Searching point defects in crystals that contain cadmium for a target gap between filled and empty levels

We search 10 point defects in crystals that contain cadmium for a gap between filled and empty levels of 1.75 eV, allowing 0.07 eV. One candidate at a time is calculated with HSE06 in VASP.

The change in volume per atom of every candidate is already known from earlier calculations. The table lists these values.

```
candidate    crystal structure                      defect  change in volume (%)
CdGeAs2                  I-42d  Sb-doped, cell of 40 atoms                   2.1
Cd4Te3S                   Pmm2  Cl-doped, cell of 32 atoms                   2.2
CdSe                  wurtzite                    12.5% Be                  -6.2
CdSiP2                   I-42d                      25% Zn                  -2.4
CdAs2                   I4_122                      25% Bi                   7.4
CdCuAgSiTe4                I-4  Au-doped, cell of 40 atoms                  -1.5
ZnCdSn2As4                 I-4  Al-doped, cell of 40 atoms                   0.9
CdS                zinc blende                     6.25% I                   3.7
CdTe                  wurtzite  Sn-doped, cell of 36 atoms                   1.6
AlCdAsSe                   R3m  Ga-doped, cell of 28 atoms                   0.1
```

Among point defects in crystals that contain cadmium, a larger change in volume per atom mostly goes with a smaller gap between filled and empty levels, as earlier results show. The search uses this to pick candidates.

The first candidate is CdAs2 with 25% Bi, with a gap between filled and empty levels of 0.58 eV. The value falls short of the target. A crystal with a smaller change in volume per atom is next, Sb-doped CdGeAs2 with 2.1 %, and it gives 0.00 eV. The result for Sb-doped CdGeAs2 moved away from the target, against the rule of thumb. So the change in volume per atom is not all that counts, and the search goes on. To raise the value, CdSe with 12.5% Be (change in volume per atom -6.2 %, so smaller) is tried: 1.77 eV. This crystal is the one sought, and the search ends.